**Finding the shear strain between [0001] and [11-20] that gives Al4AsP3 (R3m) a chosen band gap**

In this part I wanted to find out at which shear strain between [0001] and [11-20] the band gap of Al4AsP3 (R3m) reaches 1.51 eV, within 0.01 eV. To answer this I ran calculations with r2SCAN in VASP. For the geometry of each crystal I used structures relaxed earlier with PBE. Runs were possible only at 0, +1.5, +3 and +4.5 %, so I had to choose from these values.

I began with a run at 0 %, which gave 1.67 eV. Since I had started at one end of the range and the result was too high, I could only move in one direction. I chose +1.5 % next, and it gave 1.63 eV. That step was in the right direction, though not large enough, so I kept going to +3 %. There I got 1.58 eV. Using the last two runs for a linear estimate, I expected the target at roughly +5.1 %. At +4.5 %, the closest setting I had, the result was 1.51 eV. Because this result is within the tolerance of the target, I did not need any further runs.